Searching crystals of space group P-3m1 that contain antimony for a chosen elastic constant C44

This search goes through 10 crystals of space group P-3m1 that contain antimony to find one with an elastic constant C44 of 48.7 GPa, within 0.9 GPa. Candidates are calculated one by one with PBEsol, using VASP. The following table gives the mean nearest-neighbour distance of the candidates, taken from earlier calculations.

```
candidate  mean nearest-neighbour distance (Å)
BaMg2Sb2                                  3.01
CaSn2Sb2                                  3.08
CuPtSb2                                   2.67
NiCuSb2                                   2.56
BaCa2Sb2                                  3.21
SrCa2Sb2                                  3.16
CaMg2Sb2                                  2.92
SrMg2Sb2                                  2.96
LiSbTe2                                   2.99
SrCd2Sb2                                  2.96
```

To decide which candidate to try, we use what is known about crystals of space group P-3m1 that contain antimony. Earlier results show that those with a larger mean nearest-neighbour distance mostly have a lower elastic constant C44.

Starting with CaSn2Sb2, we obtain 12.4 GPa. This is too low, so the next candidate should have a smaller mean nearest-neighbour distance. We take CuPtSb2, whose mean nearest-neighbour distance is 2.67 Å. It gives 34.5 GPa. The result is below the target. The next choice is a crystal with a smaller mean nearest-neighbour distance: NiCuSb2, at 2.56 Å. It gives 49.3 GPa. This crystal meets the target of 48.7 GPa within the tolerance. The search ends here, after three runs.